Using VASP 6.6.1 and r2SCAN+D3(BJ), the band gap is calculated for candidates from a set of 13 crystals that contain oxygen, one at a time, until a value within 0.2 eV of 3.4 eV is found. The geometries are those obtained from an earlier relaxation with PBE.

Each candidate is listed with its mean atomic mass, which does not need to be calculated.

| candidate | mean atomic mass (u) |
|---|---|
| AlPO4 (P2_1) | 20.3 |
| GaInO3 (R3c) | 46.5 |
| SiO2 (P4_12_12) | 20.0 |
| SrDyPbSbO6 (F-43m) | 67.5 |
| CuO (P4_2/mmc) | 39.8 |
| AlGa2InO6 (Cm) | 37.7 |
| Ba2I2O (Cmmm) | 108.9 |
| Mg3ZnCd2O6 (C2/m) | 38.3 |
| MgSiO3 (C2/m) | 20.1 |
| SiGe2SnO8 (P1) | 35.0 |
| Lu4Se3O3 (Cm) | 98.5 |
| AlInO3 (R3c) | 38.0 |
| GeO2 (I4/mmm) | 34.9 |

Among crystals that contain oxygen, a higher mean atomic mass has mostly gone with a smaller band gap in earlier results. The next candidate is chosen on this basis. The search begins with MgSiO3, which gives 5.2 eV. Since the value exceeds the target, the search moves to a higher mean atomic mass. GaInO3, at 46.5 u, gives 2.1 eV. From a linear estimate, the target corresponds to a mean atomic mass near 35.4 u. SiGe2SnO8, with 35.0 u, is the nearest remaining choice and gives 3.5 eV. This is the crystal that was looked for. No further candidates are examined.